# Target mean nearest-neighbour distance for Ni2AsP (P-6m2): search over the thickness of a film with (11-20) faces

Calculations with PET-OMat-S in UPET are used to find at which thickness of a film with (11-20) faces the mean nearest-neighbour distance of Ni2AsP (P-6m2) comes to 2.267 Å, within 0.001 Å. Only the settings 3.5, 5.2, 7 and 8.7 Å can be used.

At 7 Å, the first run gives 2.269 Å.

This lies above the target. A second setting, 5.2 Å, is tried to find the direction. The result is 2.267 Å.

This is within the tolerance, so the search ends.